The density of Ga2SbAs (P-4m2) was calculated with UPET 0.3.1 at the PET-OMat-S level for several values of the biaxial strain in the (100) plane, until a value of 5.07 g/cm³ was reached within 0.01 g/cm³. No runs are possible at settings other than -1.6, -0.8, 0, +0.8 and +1.6 %.

A first run at 0 % gave 5.19 g/cm³.

The value obtained so far was too high. Since stretching a crystal usually lowers its density, the search moved to +0.8 %, which gave 5.13 g/cm³.

A straight line through the last two runs reaches the target at about +1.60 %. The nearest available setting, +1.6 %, gave 5.07 g/cm³.

The deviation from the target of 5.07 g/cm³ is smaller than the tolerance, and the search was stopped at this point.